Using r2SCAN in the unnamed plane-wave code, the mean nearest-neighbour distance is calculated for candidates from 16 crystals of three elements in turn until one lies within 0.040 Å of 1.716 Å. For each candidate, the mean atomic mass is available in advance:

| candidate | mean atomic mass (u) |
|---|---|
| V3Ga3N8 (P-6) | 34 |
| Zr2SiGe (Pmmm) | 71 |
| HoRu2Ge2 (I4/mmm) | 102 |
| TaSi7C8 (R3m) | 30 |
| Ta3NbCr8 (P3m1) | 88 |
| Pt2RhIr (P3m1) | 171 |
| Li3PO4 (Pmn2_1) | 14 |
| Si2GeSn5 (I-42m) | 90 |
| AlBiO3 (cubic perovskite) | 57 |
| Lu2Si2O7 (P2_1/m) | 47 |
| HfSiS (P4/nmm) | 80 |
| LaYO3 (R32) | 55 |
| Ca2Sc2O5 (Ima2) | 28 |
| ScCuS2 (I-42d) | 43 |
| ScAlN2 (Cmmm) | 25 |
| ZrTiGe (P-62m) | 71 |

The choice is guided by earlier results for crystals of three elements: a larger mean nearest-neighbour distance is mostly found where the mean atomic mass is higher.

For the first candidate, Ca2Sc2O5, the mean nearest-neighbour distance comes out as 2.062 Å. Above target. Next is Li3PO4, chosen for its lower mean atomic mass (14 u), with the result 1.687 Å. With this result the target of 1.716 Å is met, and the search stops after two runs.